The aim is to find, among 10 crystals that contain nickel, one with a density of 10.839 g/cm³, within 0.200 g/cm³. We calculate the density for one candidate at a time with LDA in SIESTA.

The mean atomic mass is already known for every candidate and is listed below.

| candidate | mean atomic mass (u) |
|---|---|
| NiPb3P4 (I-42m) | 100.52 |
| Al2NiS4 (C2/m) | 34.41 |
| Al3NiCuRh (Amm2) | 51.02 |
| NiPt (R-3m) | 126.89 |
| Ni3Sn2Bi2 (C2/m) | 118.78 |
| NiAgSbCl (R3m) | 80.94 |
| NiIr2Si6 (Immm) | 67.96 |
| LiNi2Ge (Heusler) | 49.24 |
| FeCo2Ni (P4/mmm) | 58.10 |
| NiSi (P4/mmm) | 43.39 |

Earlier results for crystals that contain nickel show that those with a higher mean atomic mass mostly have a higher density. This helps decide which candidate to try next. First up is Al2NiS4. Its density comes out at 3.670 g/cm³. The result is below the target, so the next candidate should have a higher mean atomic mass. NiPb3P4, with 100.52 u, comes out at 6.798 g/cm³. Too low. We move to a higher mean atomic mass and try NiPt (126.89 u), which gives 16.627 g/cm³. Drawing a straight line through the last two points, the target should sit near a mean atomic mass of 111.36 u. Ni3Sn2Bi2 is nearest among those left, with 118.78 u, and comes out at 10.719 g/cm³. That matches the target of 10.839 g/cm³, so the search ends here.